## Determination of the biaxial strain in the (001) plane that sets the volume per atom of Cd5Se2S3 (Cm)

Question: at which biaxial strain in the (001) plane does the volume per atom of Cd5Se2S3 (Cm) reach 27.463 Å³, within 0.060 Å³? Calculations with PBE in the unnamed code are used to answer it. The available settings are restricted to -3, -1.5, 0, +1.5 and +3 %.

The first run, at +1.5 %, gives 27.752 Å³. -1.5 % is chosen next because the value so far is too high and stretching a crystal usually gives it more volume. It gives 27.102 Å³. A straight line through the last two runs reaches the target at about +0.2 %. The nearest available setting is 0 %, which gives 27.439 Å³. The value is within the tolerance. The search ends.